Using PBEsol in Quantum ESPRESSO 7.5, we determined the biaxial strain in the (001) plane required for the transverse speed of sound of CaS (rock salt) to equal 3.990 km/s within 0.006 km/s. Runs are available at -1.5, -0.75, 0, +0.75 and +1.5 % and at no other settings.

The search started at +0.75 %, where the value obtained was 3.932 km/s. The result lies below the target. To establish the trend, a second point was calculated at +1.5 %, giving 3.898 km/s. The last two results, joined by a straight line, point to about -0.53 %. A calculation at the nearest available setting, -0.75 %, gave 3.991 km/s. The result is within the tolerance, and no further runs were needed. In total the search took three runs.

The runs set out above are listed again below, in the order in which they were completed.

| strain (%) | transverse speed of sound (km/s) |
|---|---|
| 0.75 | 3.932 |
| 1.5 | 3.898 |
| -0.75 | 3.991 |